**Target volume per atom among crystals that contain silicon**

We screen 11 crystals that contain silicon for a volume per atom of 19.33 Å³, within 0.60 Å³, calculating one candidate after another with PBE in the unnamed plane-wave code.

Each candidate's mean atomic mass is already available, as listed below.

```
candidate          mean atomic mass (u)
SiC5 (P-6m2)                         15
TaSi2Ge3 (P6/mmm)                    76
Si3O (P6_3/mmc)                      25
MgSi4N2 (Immm)                       24
RbSi8 (Cmmm)                         34
Si2Ge (P-4n2)                        43
TiSi2O4 (P4/mmm)                     24
SiSeF2 (P6/mmm)                      36
CaAlSiH (P3m1)                       24
Mg2Si3N3 (R-3m)                      22
KMg6Si (Amm2)                        27
```

Earlier results for crystals that contain silicon show that those with a higher mean atomic mass mostly have a larger volume per atom, which guides the choice.

SiSeF2 comes first and gives 17.59 Å³.

The result is too low. Next is Si2Ge, whose mean atomic mass is higher (43 u), giving 18.43 Å³.

Since the value falls short of the target, TaSi2Ge3 follows, with a higher mean atomic mass (76 u) and a result of 27.73 Å³.

Of the values computed in three runs, the one for Si2Ge (18.43 Å³) came closest. By those results and the search rule, the wanted crystal should have a mean atomic mass between 43 u and 76 u. No untried candidate falls there, so the search ends without a result.